The goal is the biaxial strain in its plane at which TlI (single layer) has a band gap of 2.810 eV, to within 0.010 eV. Each run uses PBE in ABINIT. Only 0, +1.5, +3 and +4.5 % are open to calculation.

Start at 0 %. This gives 2.723 eV. The value from the first run is too low. That run used an extreme setting, so every remaining setting lies on one side. We try +3 % next and get 2.870 eV. By a linear estimate, the target lies at about +1.8 %. The closest available setting is +1.5 %, and it gives 2.807 eV. Close enough to the target of 2.810 eV. The search ends after three runs.